The question here is what share of Si replaced by C brings the mean nearest-neighbour distance of Si (P4_32_12) to 1.664 Å, within 0.020 Å. Runs with PBE in VASP are used to find it. The data set contains runs for 0, 33.3, 58.3, 75 and 100 %, and for no other settings.

The first setting tried is 100 %, and the result is 1.573 Å.

The first run used a setting at one end of the available range, and its value came out too low. Only settings on one side of it remain, so the next run uses 75 %. It gives 1.671 Å. This meets the target of 1.664 Å within the tolerance. The search took two runs in total.